Biaxial strain in the (001) plane and the volume per atom of Ge (P4_32_12)

For Ge (P4_32_12), which biaxial strain in the (001) plane gives a volume per atom of 21.878 Å³, within 0.020 Å³? Each run is a Tersoff calculation in LAMMPS 22 Jul 2025. Only the following settings are available: -0.5, 0, +0.5 and +1 %.

Start at +1 %. Result: 21.984 Å³. Because stretching a crystal usually gives it more volume and the current value is too high, the next setting to try is +0.5 %. This yields 21.884 Å³. This lies within the tolerance. The search ends.